### Which biaxial strain in the (0001) plane gives MgZn7O8 (P3m1) the mean nearest-neighbour distance we want?

The task is to find the biaxial strain in the (0001) plane at which MgZn7O8 (P3m1) has a mean nearest-neighbour distance of 1.9537 Å, within 0.0010 Å, using PBEsol calculations in VASP. Not every setting is open to calculation. Runs can be carried out at -3, -2, -1 and 0 % only.

Starting at −1 %, the calculation gives 1.9664 Å. The result so far is too high, and physics points the way: stretching a crystal usually moves its atoms apart. Moving accordingly to −2 % gives 1.9602 Å. Going by a straight line through the last two runs, the target should be near −3.0 %. The nearest setting, −3 %, produces 1.9541 Å. This lands close enough to the target of 1.9537 Å, and the search stops there.